### Biaxial strain in the (100) plane required for a target volume per atom in Ba2TiSnO6 (Pmm2)

At which biaxial strain in the (100) plane does the volume per atom of Ba2TiSnO6 (Pmm2) reach 13.764 Å³, within 0.050 Å³? This is answered with MACE-MPA-0 calculations in MACE 0.3.16. The available settings are limited to -2.4, -1.2, 0, +1.2 and +2.4 %.

First run, at 0 %: 13.996 Å³. Current result: too high. Because stretching a crystal usually gives it more volume, the search moves to -2.4 %. Result: 13.554 Å³. The last two runs, joined by a straight line, put the target near -1.3 %. The run at -1.2 %, the closest setting available, gives 13.772 Å³. This is within tolerance. The search ends.